Selection by bulk modulus from crystals of space group P-3m1

This entry searches 10 crystals of space group P-3m1 for a bulk modulus of 311.4 GPa within 10.0 GPa, calculating one candidate at a time by MACE-MPA-0 in MACE.

Earlier calculations give the following values of mean nearest-neighbour distance for the candidates.

| candidate | mean nearest-neighbour distance (Å) |
|---|---|
| Zr3HfV2N6 | 2.202 |
| LaCd2Ge2 | 2.846 |
| CrMo3N4 | 2.130 |
| CsNaI2 | 3.492 |
| Gd2O3 | 2.322 |
| ZrHfTiN3 | 2.212 |
| TiTaN2 | 2.177 |
| Sc2GaN3 | 2.203 |
| LiMg3Au2 | 2.801 |
| YGaCu2O4 | 1.935 |

The choice is guided by a trend seen earlier for crystals of space group P-3m1. Where the mean nearest-neighbour distance is larger, the bulk modulus is mostly lower. Beginning with Gd2O3, I get 139.1 GPa. The result stays under the target, so the next candidate should have a smaller mean nearest-neighbour distance. For CrMo3N4, with 2.130 Å, I get 411.5 GPa. The linear estimate through the last two points is a mean nearest-neighbour distance of 2.201 Å. The nearest candidate still open is Zr3HfV2N6, with 2.202 Å. The result is 226.2 GPa. Too low. I therefore pick TiTaN2, whose mean nearest-neighbour distance is smaller at 2.177 Å, and obtain 316.6 GPa. So this is the crystal the search was meant to find.